The task: find among 9 crystals that contain platinum one whose refractive index is 1.751, within 0.009. I worked through the candidates one at a time with PBEsol in the unnamed code.

I started from earlier calculations, which provide the band gap of every candidate, as listed below.

| candidate | structure | band gap (eV) |
|---|---|---|
| Cs2PtBr3F3 | Fmm2 | 1.6 |
| Cs2PtI4 | P4/mmm | 1.5 |
| Cs2PtI3Cl | Amm2 | 1.5 |
| Cs2PtH3F3 | Fmm2 | 2.5 |
| Cs2PtClF5 | I4mm | 2.4 |
| Cs2PtCl5F | I4mm | 2.0 |
| Cs2PtCl4 | P4/mmm | 2.1 |
| SrPtTeO6 | P312 | 2.3 |
| Cs2PtI2Cl2 | Cmmm | 1.4 |

To pick the next candidate, I leaned on a pattern seen in earlier results for crystals that contain platinum: where the band gap is larger, the refractive index is mostly lower.

I started with Cs2PtClF5, which gives 1.584.

Falling short of the target, I turned to a crystal with a smaller band gap, Cs2PtCl5F at 2.0 eV. It gives 1.748.

That value is what I was looking for, so the search ends with this crystal.